Minimum direct gap of ZnS (wurtzite) as a function of pressure

At which pressure does the minimum direct gap of ZnS (wurtzite) reach 2.6 eV, within 0.1 eV? We answer this with PBEsol calculations in VASP. Only the settings 0, 2.5, 5 and 10 GPa are available for runs.

The search begins at 0 GPa, with a result of 2.2 eV. Since the first run already sat at the end of the range and fell short of the target, only settings on one side are left. Next is 5 GPa: 2.4 eV.

A linear estimate from the last two points puts the target near 10.0 GPa. We run at 10 GPa, the closest setting, and get 2.6 eV. With this result inside the tolerance, the search is complete.